**Screening of crystals of 5 elements for a target Debye temperature**

Calculations with PET-OMat-S in UPET are performed on one candidate at a time to find which of 12 crystals of 5 elements has a Debye temperature of 471.76 K, within 10.00 K. Each candidate's mean atomic mass, already known, is given in the table below.

```
candidate             mean atomic mass (u)
Al3InSbAs2P (Amm2)                    62.3
LiFe3Co3Si2Ge2 (R3m)                  50.2
NaLiHfWO6 (R3)                        48.8
AlGa3InAs4P (Cm)                      68.2
Al4NiCuRhRu (Pm)                      54.3
MgZnCd2Te3Se (Pm)                     97.0
Zn2CdHg3Te3S3 (Cm)                   110.3
ScAlGa3InN6 (R3)                      40.0
Co4CuIrWMo (Pm)                       96.4
LiCdAgSiSe4 (I-4)                     71.4
Ge2SnPbAs2P2 (Cm)                     85.4
Sr2CaMgCu4As4 (C2/m)                  66.1
```

In earlier results for crystals of 5 elements, crystals with a higher mean atomic mass were mostly found to have a lower Debye temperature, and this was taken into account in choosing the next candidate.

A value of 279.96 K is found for the first candidate, Al3InSbAs2P. The result lies below the target. Accordingly, ScAlGa3InN6, whose mean atomic mass of 40.0 u is lower, is calculated next and gives 543.27 K. A straight-line estimate through the latest two results gives a mean atomic mass of about 46.1 u. Of the candidates not yet calculated, NaLiHfWO6 lies nearest, at 48.8 u, and yields 487.55 K. A linear estimate from the two most recent results suggests a mean atomic mass of roughly 51.3 u. The closest candidate left is LiFe3Co3Si2Ge2, at 50.2 u, which yields 478.71 K. This crystal is therefore the one that was sought, and the search was concluded after four runs.